To find the share of In replaced by B at which InP (zinc blende) attains a heat capacity at 300 K of 21.7 J/(K·mol of atoms), within 0.4 J/(K·mol of atoms), we performed a series of PET-OMAD-S calculations with UPET. Since runs are possible only at 0, 25, 50, 75 and 100 %, the answer is restricted to these values.

Starting at 0 %, we obtain 22.6 J/(K·mol of atoms). With the first run at the edge of the range giving too high a value, the search could continue in one direction only, and the run at 25 % then gave 21.5 J/(K·mol of atoms).

This value lies within the tolerance, so the search was complete after two runs. Interpolation between the existing runs indicates that exactly 21.7 J/(K·mol of atoms) corresponds to a setting of about 20.5 %.